At which biaxial strain in the (001) plane does ScAlGa6O12 (P1) have a band gap of 2.416 eV, within 0.010 eV? The calculations below, done with PBE in VASP 6.6.1, answer this. Runs are possible only at -0.75, 0, +0.75 and +1.5 %.

The first run, at 0 %, gives 2.491 eV. Too high. One point does not tell which way to move, so the next run is at +1.5 % and gives 2.343 eV. Drawing a straight line through the last two results puts the target near +0.76 %. I ran the nearest setting, +0.75 %, and got 2.419 eV. The target is met at +0.75 %, with 2.419 eV, after three runs in total.